The aim here is to find the biaxial strain in the (100) plane at which WMoO6 (Imma) attains a volume per atom of 13.41 Å³, to within 0.02 Å³. The answer comes from calculations with LDA, run in SIESTA 5.4.2. Calculations are available only at the following settings: -0.5, 0, +0.5 and +1 %.

The first run, at 0 %, gives 13.54 Å³.

It is well established that stretching a crystal usually gives it more volume. As the current result was too high, the setting −0.5 % was the sensible next choice, and it returned 13.41 Å³.

That is close enough to the target of 13.41 Å³, so the search stops after two runs.